The question for this entry: at which pressure does the lattice parameter c of Ca3HfTiO7 (I4mm) reach 19.879 Å, within 0.030 Å? We answer it with SevenNet-l3i5 calculations in SevenNet. Runs are possible only at 0, 4, 8, 12 and 16 GPa.

A first calculation at 4 GPa yields 19.700 Å.
The value so far is too low. Since pressure usually shortens the lattice parameters, the next setting to try is 0 GPa, which gives 19.875 Å.
This is close enough to the target of 19.879 Å, and the search stops after two runs.